This part of the report searches for the strain along [001] under uniaxial stress that gives PbTiO3 (P4mm) a density of 6.807 g/cm³, within 0.006 g/cm³, based on calculations with revPBE in GPAW. Only the settings -0.8, 0, +0.8 and +1.6 % were available for the runs.

A first run was made at 0 % and gave 6.845 g/cm³. Physics gives a clear hint here: stretching a crystal usually lowers its density. With the value too high, the next setting to try was +0.8 %, and it produced 6.806 g/cm³. This value is sufficiently close to the target, and so no further runs were needed.